Determination of the strain along [010] under uniaxial stress that gives Li8SiGeO8 (Amm2) a prescribed mean nearest-neighbour distance

For Li8SiGeO8 (Amm2), the strain along [010] under uniaxial stress is sought at which the mean nearest-neighbour distance equals 1.804 Å, within 0.001 Å. Calculations with PET-OMAD-S, carried out in UPET, provide the answer. It should be understood that results can be obtained solely at -1.6, -0.8, 0, +0.8 and +1.6 %.

A first calculation at 0 % yields 1.806 Å. The value obtained so far is too high. Since stretching a crystal usually moves its atoms apart, the next run is made at -0.8 %, which gives 1.804 Å. This value lies within the tolerance, so no further runs are needed.